The target is a longitudinal speed of sound of 5.8 km/s with a tolerance of 0.1 km/s, among 12 crystals that contain hafnium. Calculations use PET-OMat-S in UPET, one candidate at a time.

Each candidate's volume per atom is already available from earlier calculations, as shown here.

```
candidate     structure  volume per atom (Å³)
HfTi4N5            I4/m                10.097
Hf2TiVMo8         P-4m2                17.341
Zr3Hf2NbN6         P3m1                11.770
HfSi2GeO8          Pmmm                 9.764
Zr2HfTiN4        P4/mmm                11.482
BaHfAl4Au4         P4mm                20.638
Hf5P2CN2             Cm                14.451
ZrHf2CrC4          C2/m                11.733
Hf2PdPtSiGe        Pmm2                19.077
HfTiC               R3m                14.844
Hf2TiNb2C2N3       Imm2                11.296
HfCrSiC             R3m                13.260
```

Earlier calculations on crystals that contain hafnium show volumes per atom and longitudinal speeds of sound mostly moving in opposite directions: a larger volume per atom tends to come with a lower longitudinal speed of sound. The search relies on this.

HfSi2GeO8 is calculated first and gives 8.0 km/s. This is too high, so the next candidate has a larger volume per atom: HfTiC, at 14.844 Å³. It gives 5.0 km/s. By a linear estimate, the target corresponds to a volume per atom of about 13.489 Å³. The next candidate is HfCrSiC, nearest at 13.260 Å³, which gives 5.2 km/s. This is too low, so the next candidate has a smaller volume per atom: Zr3Hf2NbN6, at 11.770 Å³. It gives 6.8 km/s. The search is complete without a hit. Its guiding rule, applied to the results, places the volume per atom of the wanted crystal between 11.770 Å³ and 13.260 Å³. All untried candidates fall outside this window. The closest value, 5.2 km/s, was found for HfCrSiC.